# Selecting a crystal by density from a set of crystals that contain lithium

We want to find, among 15 crystals that contain lithium, a crystal with a density of 4.819 g/cm³, allowing 0.200 g/cm³ either way. The density is calculated one candidate after another with HSE06 in the unnamed plane-wave code.

The table below gives the mean atomic mass of each candidate, which is known in advance.

| candidate | mean atomic mass (u) |
|---|---|
| Li2SeC2SN2 (Pm) | 22 |
| Li2Al3AgTe6 (P31m) | 81 |
| Li2InBS4 (I-4) | 33 |
| LiAlTe2 (P3m1) | 72 |
| Ca2LiPt (R3m) | 71 |
| LiAlSe2 (I-42d) | 48 |
| LiTa2AgO6 (R3) | 57 |
| Li2In4Bi2SeS3 (C2) | 89 |
| SrCaLiPt (Cm) | 82 |
| LiGaS2 (I-42d) | 35 |
| LiGa3As2Se2 (P-4m2) | 65 |
| LiCoIrSi (F-43m) | 72 |
| KLi7O4 (P-43m) | 13 |
| Li2TaNbSe6 (R3) | 76 |
| LiNbO2 (P6_3/mmc) | 33 |

Earlier results for crystals that contain lithium show that those with a higher mean atomic mass mostly have a higher density, and we use this to guide the choice among the candidates.

The first candidate is Li2TaNbSe6, and its density comes out as 5.718 g/cm³.

This is too high, so we turn to a crystal with a lower mean atomic mass: LiGa3As2Se2, whose mean atomic mass is 65 u. It gives 4.701 g/cm³.

The result meets the condition, so this is the crystal sought, found after two runs.